The question here is simple: which pressure gives Ti2MoN3 (P-3m1) a density of 6.92 g/cm³, to within 0.02 g/cm³? We answer it step by step with PBEsol calculations in VASP 6.6.1. You cannot pick any setting you like, though. A run can be carried out at 0, 5, 10 and 20 GPa only.

Starting at 0 GPa, we obtain 6.83 g/cm³. At the moment the value is too low. It helps to recall that pressure raises the density. Following this, we choose 5 GPa, and the result is 6.93 g/cm³. This is near enough to 6.92 g/cm³, so we stop after two runs. An interpolation between the runs suggests that exactly 6.92 g/cm³ lies at about 4.50 GPa.